### Adjustment of the lattice parameter c of BaV2PbSe6 (P-6m2) by variation of pressure

This section determines the pressure required for BaV2PbSe6 (P-6m2) to reach a lattice parameter c of 5.822 Å within 0.020 Å. All runs were performed in VASP at the PBE level. The runs are restricted to the settings 0, 2, 4 and 6 GPa.

Starting at 0 GPa gave 5.907 Å. It is known that pressure usually shortens the lattice parameters. Because the current value is too high, 2 GPa was chosen next, and it yielded 5.808 Å. This lies within the tolerance, and the search was completed. If exactly 5.822 Å is required, interpolation between the runs gives a setting of about 1.72 GPa.